Of 10 crystals that contain aluminium, the aim was to identify one with a bulk modulus of 48.5 GPa, to within 6.0 GPa. The bulk modulus was obtained with PBEsol in VASP, candidate by candidate. Earlier calculations had provided the formation energy for every candidate. These values are given in the following table.

| candidate | formation energy (eV/atom) |
|---|---|
| Al3GaBiAs3 (R3m) | -0.2181 |
| AlGa3S6 (R3) | -0.7002 |
| AlGaBiSb (P3m1) | 0.0091 |
| Sc2AlNi3 (P-3m1) | -0.5654 |
| GaAlN2 (Cm) | -1.0679 |
| AlGa2N3 (I-4m2) | -0.9116 |
| Mg5Al3 (Amm2) | 0.0178 |
| ThAl8Pd4 (I4/mmm) | -0.7112 |
| YSc2AlN4 (R-3m) | -1.7432 |
| TiAlAgIr (F-43m) | -0.5148 |

Earlier results for crystals that contain aluminium showed that those with a higher formation energy mostly had a lower bulk modulus, and this guided the choice of candidates.

The first candidate was Sc2AlNi3, whose bulk modulus came out as 133.4 GPa. The value exceeded the target, and Mg5Al3, whose formation energy of 0.0178 eV/atom was higher, was calculated next. It gave 51.0 GPa. This crystal therefore matched the target of 48.5 GPa, and the search was complete after two runs.